This search goes through 11 sheets that contain selenium one at a time, calculating the minimum direct gap with PBE+D3(BJ) in Quantum ESPRESSO 7.5, until one reaches 1.19 eV within 0.03 eV.

The table below gives the mean nearest-neighbour distance of every candidate, taken from earlier calculations.

```json
[
  {"candidate": "Ga2SeS", "form": "4 layers", "mean nearest-neighbour distance (Å)": 2.408},
  {"candidate": "Bi2Se2S", "form": "turned 180°, Se over Bi", "mean nearest-neighbour distance (Å)": 2.873},
  {"candidate": "Sb2Te2Se", "form": "turned 180°, Te over Sb", "mean nearest-neighbour distance (Å)": 2.951},
  {"candidate": "InSe", "form": "parallel, Se over a hollow", "mean nearest-neighbour distance (Å)": 2.659},
  {"candidate": "Bi2Te2Se", "form": "turned 180°, Te over Te", "mean nearest-neighbour distance (Å)": 3.049},
  {"candidate": "Sn4SeS7", "form": "single layer", "mean nearest-neighbour distance (Å)": 2.596},
  {"candidate": "GaInSeS", "form": "parallel, Se over S", "mean nearest-neighbour distance (Å)": 2.513},
  {"candidate": "SiSeS", "form": "single layer", "mean nearest-neighbour distance (Å)": 2.374},
  {"candidate": "GaSbTeSe2", "form": "single layer", "mean nearest-neighbour distance (Å)": 2.763},
  {"candidate": "Bi2TeSe2", "form": "turned 180°, Se over Te", "mean nearest-neighbour distance (Å)": 2.942},
  {"candidate": "InBiSe3", "form": "single layer", "mean nearest-neighbour distance (Å)": 2.771}
]
```

Earlier results for sheets that contain selenium show that those with a larger mean nearest-neighbour distance mostly have a smaller minimum direct gap, which guides the choice here.

1. The first candidate is Bi2Te2Se, and its minimum direct gap comes out as 0.91 eV.
2. Below target, hence a candidate with a smaller mean nearest-neighbour distance: Bi2Se2S, with 2.873 Å, giving 0.62 eV.
3. Bi2Se2S went the wrong way, contrary to the rule of thumb. Clearly mean nearest-neighbour distance does not settle the matter on its own, and we carry on. Since that is too low, GaInSeS is run next for its smaller mean nearest-neighbour distance (2.513 Å). It gives 1.18 eV.

That matches the target of 1.19 eV. Search closed after three runs.